Selecting from crystals of space group Cm by effective hole mass

Find which of 11 crystals of space group Cm has an effective hole mass within 0.100 mₑ of 0.679 mₑ. Each candidate is calculated in turn, using RPBE in GPAW. All structures were first relaxed using PBE. The candidates and their band gaps, as found in earlier calculations, are given in the table.

```
candidate	band gap (eV)
YScAlInN4	1.52
AlGaInP3	1.61
AlGa3O6	2.53
Al3InO6	2.64
Sc3InO6	3.55
Zn3CdO4	0.42
Pb3TeSeS	0.60
Al3Ga5N8	2.66
ScAlGaInN4	1.89
GaInN2	0.42
Al2GaAsP2	1.68
```

Earlier results for crystals of space group Cm show that those with a larger band gap mostly have a larger effective hole mass. This guides the choice. The calculation for Al2GaAsP2, taken first, gives 0.324 mₑ. Too low, so ScAlGaInN4 is tried next, with its larger band gap of 1.89 eV. Result: 0.617 mₑ. We have found the crystal matching 0.679 mₑ, after two runs.